At what strain along [001] under uniaxial stress does the volume per atom of CuAg (P2_1/m) reach 15.09 Å³, within 0.01 Å³? We answer this with MACE-MPA-0 calculations in MACE. The calculations can be done at -1.5, -0.75, 0, +0.75 and +1.5 %. No other settings are available.

Our first setting is 0 %. It gives 15.12 Å³. With the value too high, we look to what we know: stretching a crystal usually gives it more volume. This points to -0.75 %, which gives 15.09 Å³. Good, that is within the tolerance. No more runs are needed.